Finding the right biaxial strain in its plane for a chosen band gap in W2MoSe3S3 (single layer)

At which biaxial strain in its plane does the band gap of W2MoSe3S3 (single layer) reach 2.19 eV, to within 0.03 eV? Calculations with GLLB-SC in GPAW 26.7.0 can answer that. Structural relaxation was done beforehand, with PBE. The calculations can only be run at a fixed set of settings: 0, +1, +2 and +3 %.

The search opens at +2 %, with a result of 1.81 eV. Since the result falls short and one run cannot tell the direction, another run at 0 % is made. The result is 2.19 eV. This lands close enough to the target of 2.19 eV, and the search stops there.